A volume per atom of 22.25 Å³, within 0.90 Å³, is sought among 16 crystals of three elements. For this purpose, the candidates are calculated individually with SevenNet 0.13.0 at the SevenNet-0 level. The following table gives the known mean atomic mass of each candidate.

| candidate | mean atomic mass (u) |
|---|---|
| KSbF6 (P4_2/mcm) | 34.36 |
| BiAsSe (Pnma) | 120.96 |
| K5NaS3 (P-62m) | 34.96 |
| Zr2CO (Fd-3m) | 52.61 |
| WBi2O6 (Aea2) | 77.53 |
| GePbSe4 (Cmmm) | 99.29 |
| Zn5HgO6 (P3m1) | 51.96 |
| MgSnSb2 (R3m) | 96.63 |
| MgCuO2 (R-3m) | 29.96 |
| ZrCoAs (P-42m) | 75.03 |
| Mg4As2S (P3m1) | 39.87 |
| YMnO3 (P6_3/mmc) | 38.37 |
| ZrGeSb (P4/nmm) | 95.20 |
| YNiBi (half-Heusler) | 118.86 |
| TiSiO4 (Cmcm) | 23.32 |
| Ni3Si5Sb (P3m1) | 48.70 |

Earlier results for crystals of three elements show that those with a higher mean atomic mass mostly have a larger volume per atom. This was used to guide the choice of candidates. The calculation for MgSnSb2, chosen as the first candidate, gives 35.80 Å³. This result is too high, so a crystal with a lower mean atomic mass is taken next: YMnO3, with a mean atomic mass of 38.37 u. It gives 13.05 Å³. A straight line through the last two results places the target at a mean atomic mass of about 61.93 u. Of the remaining candidates, Zr2CO (52.61 u) comes closest and gives 12.70 Å³. The rule of thumb is not followed by Zr2CO, whose result moved away from the target. Factors other than the mean atomic mass therefore play a role, and the search is continued. With the result below the target, ZrGeSb is selected next for its higher mean atomic mass of 95.20 u. This yields 21.40 Å³. This is within the tolerance of the target, 22.25 Å³, and this crystal is therefore identified as the one sought. The search ended after four runs.